Target: a lattice parameter c of 8.78 Å for GaB3P2N2 (Amm2), within 0.01 Å. Setting: pressure. Method: PET-OMat-S in UPET. For this, the options are 0, 1.5, 3 and 4.5 GPa, with nothing outside that list.

The search opens with a run at 1.5 GPa. The result is 8.82 Å. The current value is too high. It is known that pressure usually shortens the lattice parameters, so 4.5 GPa is the sensible next setting. It gives 8.78 Å. That falls within tolerance, which finishes the search in two runs.